The question addressed here is which of 9 crystals of space group C2 has a band gap of 3.773 eV, within 0.200 eV. The band gap is calculated with PBEsol in VASP, one candidate at a time. Prior to these calculations, all structures were relaxed with PBE. For all candidates, the mean atomic mass is available beforehand. The values are as follows.

| candidate | mean atomic mass (u) |
|---|---|
| Co3RuN | 58.4 |
| In2TeS2 | 84.3 |
| Zr3Ge3N8 | 43.1 |
| Si3SnS8 | 38.3 |
| Hf2GeO6 | 58.4 |
| Nb8AsP7 | 64.7 |
| LaYNb2O8 | 45.1 |
| Zr3Hf3Ti2O16 | 48.4 |
| B3BiO6 | 33.7 |

For crystals of space group C2, earlier results indicate that the band gap is mostly smaller where the mean atomic mass is higher. The choice of the next candidate follows this.

1. Starting with Co3RuN, the calculation gives a band gap of 0.000 eV.
2. Since the value is too low, a candidate with a lower mean atomic mass follows, namely B3BiO6 with 33.7 u. The calculation gives 3.872 eV.

Having reached the target after two runs, the search ends with this crystal.